Aim of this series: the biaxial strain in the (0001) plane giving SiC (P6_3mc) a mean nearest-neighbour distance of 1.8995 Å within 0.0007 Å, found from runs with MEAM in LAMMPS. Only the settings 0, +0.75, +1.5 and +2.25 % were available for runs.

Run 1 was made at 0 % and gave 1.8859 Å. Since the value was too low and stretching a crystal usually moves its atoms apart, the setting was moved to +1.5 %. That run gave 1.8971 Å. The change went toward the target but did not reach it. A run further on, at +2.25 %, gave 1.8996 Å. That met the target within the tolerance. The search was closed after three runs. An interpolation between the runs put the exact value of 1.8995 Å at about +2.220 %.